# Matching a target shear modulus within a set of crystals that contain silicon

Which of 8 crystals that contain silicon has a shear modulus of 116.3 GPa, within 2.0 GPa? Candidates are calculated one after another with PET-OMat-S, run in UPET.

Known volume per atom of the candidates, from previous calculations:

```
candidate    structure  volume per atom (Å³)
CoNi4Pt3Si8         Pm                 13.36
Hf2SiGeO8           Pm                 10.77
Ti6TaNbSi8        Fmmm                 15.05
LiFe6Si4          R-3m                 11.82
SiGe10Pb            P1                 22.45
LaFe3Si2        P6/mmm                 14.81
ScNbSi2         Pmn2_1                 16.64
YFeNiSi2         I-4m2                 14.80
```

Previous results for crystals that contain silicon indicate that a larger volume per atom mostly comes with a lower shear modulus. Candidates were chosen with this in mind.

For ScNbSi2, taken first, the shear modulus is 85.7 GPa. The value lies below the target. A smaller volume per atom is therefore sought, and LiFe6Si4, at 11.82 Å³, gives 73.2 GPa. The rule of thumb fails for LiFe6Si4: its result lies further from the target. The volume per atom therefore does not decide alone. More candidates follow. To bring the result up, Hf2SiGeO8 is calculated next, with a smaller volume per atom of 10.77 Å³. It gives 116.3 GPa. This crystal matches the target, so the search is stopped. Total: three runs.